## Tuning the lattice parameter a of TaNb3N4 (Pmm2) by share of N replaced by P

Aim: to find the share of N replaced by P at which the lattice parameter a of TaNb3N4 (Pmm2) reaches 3.3427 Å, within 0.0200 Å. Method: r2SCAN calculations in the unnamed plane-wave code. The available settings are limited to 0, 25, 75 and 100 %, and each run uses one of these.

At 0 % the first result is 2.9490 Å. Since the result at the extreme setting was already too low, the search continues on the one remaining side with 75 %, which gives 3.2420 Å.

The change was in the right sense but too small. A run further along, at 100 %, yields 3.3289 Å. The result agrees with the target of 3.3427 Å to within the tolerance, so the search is complete after three runs.

The runs described above are listed below in the order in which they were carried out.

| share replaced (%) | a (Å) |
|---|---|
| 0 | 2.9490 |
| 75 | 3.2420 |
| 100 | 3.3289 |